**Selection of a crystal with a given maximum zone-centre phonon frequency without LO shift from a set of crystals that contain tungsten**

Among 16 crystals that contain tungsten, the one with a maximum zone-centre phonon frequency without LO shift of 413 cm⁻¹, within 20 cm⁻¹, is sought. The maximum zone-centre phonon frequency without LO shift is calculated for one candidate at a time with MACE-MPA-0 in MACE.

The volume per atom of each candidate, known from earlier calculations, is listed in the following table.

| candidate | volume per atom (Å³) |
|---|---|
| Ta3W3C5 (Cm) | 11.620 |
| WSO6 (Cmmm) | 12.485 |
| HfWCN (R3m) | 11.054 |
| NbWMoSi6 (Fmm2) | 13.770 |
| Ag2WSnS6 (R3) | 21.284 |
| FeCo2WP2 (Pmc2_1) | 11.338 |
| Nb3Pd4WSi4 (Pm) | 14.666 |
| Ta2VWC2 (P3m1) | 12.882 |
| Ta2W3 (C2/m) | 16.877 |
| TaW (Cmmm) | 16.986 |
| TcW3 (Pm-3n) | 15.396 |
| HfVWC3 (P-3m1) | 10.558 |
| ZrWGe2O8 (Cmm2) | 11.230 |
| ZrWBi2O8 (C2) | 13.965 |
| HfWSi4 (P2/c) | 14.695 |
| TiTaWN3 (Pm) | 10.153 |

Earlier results for crystals that contain tungsten show that those with a larger volume per atom mostly have a lower maximum zone-centre phonon frequency without LO shift. This was used to guide the choice of candidates. The search is started with Nb3Pd4WSi4, which gives 339 cm⁻¹. A crystal with a smaller volume per atom is required because the result lies below the target. NbWMoSi6, with a volume per atom of 13.770 Å³, is calculated next and gives 409 cm⁻¹. As this value lies within the tolerance of the target, the search among the crystals was concluded with this candidate.